Here we search 8 crystals of space group R3m for a minimum direct gap of 1.068 eV, to within 0.090 eV. Each candidate is calculated in turn with WC, using PySCF. The structures used here had been relaxed beforehand with a different method, PBEsol. Already known for all candidates is the mean atomic mass, listed below.

| candidate | mean atomic mass (u) |
|---|---|
| AlInP2 | 50.9 |
| Al2AsP | 40.0 |
| Tl3AsS3 | 112.0 |
| SrHfO3 | 62.8 |
| Tl3SbO3 | 111.8 |
| Tl3SbS3 | 118.7 |
| SiC3 | 16.0 |
| Al2SbP | 51.7 |

In earlier results for crystals of space group R3m, a smaller minimum direct gap mostly came with a higher mean atomic mass, so the mean atomic mass serves as a guide. The search opens with SrHfO3, and the result is 4.214 eV. That is too high, so a crystal with a higher mean atomic mass is next: Tl3SbS3, whose mean atomic mass is 118.7 u. It gives 1.086 eV. That matches 1.068 eV closely enough, so this crystal is the one.